# Finding the biaxial strain in the (001) plane that sets the volume per atom of Cd4SeS3 (Pmm2)

Calculations with Stillinger-Weber in LAMMPS are used to locate the biaxial strain in the (001) plane at which the volume per atom of Cd4SeS3 (Pmm2) equals 26.05 Å³ to within 0.04 Å³. Runs are available only at -0.8, 0, +0.8 and +1.6 %.

At 0 %, the starting point, the result is 25.52 Å³. The current value is too low, and stretching a crystal usually gives it more volume. This points to +0.8 % as the next setting. It gives 25.78 Å³. From the last two runs, a straight line places the target at roughly +1.63 %, so the nearest available setting, +1.6 %, is run next and gives 26.03 Å³. The result matches the target of 26.05 Å³ within the tolerance, so the search stops after three runs.